## Target energy above the undeformed crystal for CsPbCl3 (cubic perovskite): search over uniaxial strain along z

We search for the uniaxial strain along z that brings the energy above the undeformed crystal of CsPbCl3 (cubic perovskite) to 0.8 meV/atom, allowing 0.2 meV/atom, using PBEsol in the unnamed code. Runs are possible only at +0.6, +1.2, +1.8, +2.4 and +3 %, so the answer is limited to these settings.

Starting from +0.6 %, the calculation returns 0.2 meV/atom. Setting +1.8 % is tried next and gives 2.0 meV/atom. The choice follows from the last result being too low, since the energy rises as the crystal is deformed further. With the target bracketed by +0.6 % and +1.8 %, we choose +1.2 % in between and obtain 0.9 meV/atom. That meets the target of 0.8 meV/atom within the tolerance. The search ends after three runs.